**Search among crystals that contain gallium for a specified minimum direct gap**

To find which of 9 crystals that contain gallium has a minimum direct gap of 1.853 eV within 0.060 eV, calculations with revPBE in Elk 10.4.9 were carried out candidate by candidate. Prior to these calculations, the structures were relaxed with PBEsol.

The candidates are listed below together with their known mean atomic mass.

| candidate | mean atomic mass (u) |
|---|---|
| Ga2AsP (P-4m2) | 61.3 |
| GaAlN2 (P-4m2) | 31.2 |
| AlGa3As2P2 (P-4m2) | 56.0 |
| GaP (R-3m) | 50.3 |
| AlGa2InP4 (P-4m2) | 50.6 |
| AlGa2InAs4 (P-4m2) | 72.6 |
| GaAlP2 (P-4m2) | 39.7 |
| AlGa3Sb2As2 (P-4m2) | 78.7 |
| GaP (zinc blende) | 50.3 |

Earlier results for crystals that contain gallium show that those with a higher mean atomic mass mostly have a smaller minimum direct gap. This relation was used to guide the choice of candidates.

The search was begun with Ga2AsP, for which 1.207 eV was obtained. Too low a result led to the choice of a crystal with a lower mean atomic mass, namely GaP (R-3m) (50.3 u), which yielded 1.335 eV. As the value fell short of the target, GaAlP2, whose mean atomic mass is lower at 39.7 u, was calculated next and gave 1.740 eV. The two most recent results, joined by a straight line, point to a mean atomic mass of roughly 36.7 u. GaAlN2, with 31.2 u, is the nearest remaining candidate, and its calculation gave 2.865 eV. The search was concluded without a match. On the basis of the results obtained and the rule by which the search was guided, the sought crystal would be expected to have a mean atomic mass between 31.2 u and 39.7 u, but none of the remaining untried candidates falls in that range. The closest value found was that of GaAlP2, at 1.740 eV.